# Search among crystals that contain magnesium for a target band gap

The question was which of 10 crystals that contain magnesium came to a band gap of 1.514 eV, within 0.100 eV. Candidates were calculated one after the other with HSE06 in VASP. Geometry: relaxed with r2SCAN prior to the calculations recorded here. Before the runs, the mean atomic mass of all candidates was available, as follows.

| candidate | mean atomic mass (u) |
|---|---|
| MgAg2GeSe4 (I-4) | 78.6 |
| MgCu2GeTe4 (I-4) | 91.8 |
| Mg3BeTe4 (P-43m) | 74.0 |
| Mg4HfTiSe8 (P222_1) | 68.2 |
| Mg2AsN3 (Cmc2_1) | 27.6 |
| Mg3ZnGe2O8 (R-3m) | 29.4 |
| MgZnW2N4 (Imm2) | 64.2 |
| Mg3Zn3Te5S (P3m1) | 78.3 |
| Mg7SeS6 (Imm2) | 31.5 |
| Mg3SeS2 (P3m1) | 36.0 |

Among crystals that contain magnesium, a higher mean atomic mass had mostly gone with a smaller band gap in earlier results. The search was steered by this.

First candidate: Mg2AsN3. Its band gap came out as 4.114 eV.

Since the value was too high, the next candidate needed a higher mean atomic mass. Mg3BeTe4, at 74.0 u, was run and gave 3.228 eV.

Too high, so a crystal with a higher mean atomic mass was taken next: MgCu2GeTe4 (mean atomic mass 91.8 u). It gave 0.665 eV.

The last two results, joined by a straight line, placed the target near a mean atomic mass of 85.9 u. The nearest candidate left, MgAg2GeSe4 at 78.6 u, was run next and gave 1.580 eV.

That matched the target of 1.514 eV within the tolerance, and the search among crystals stopped here.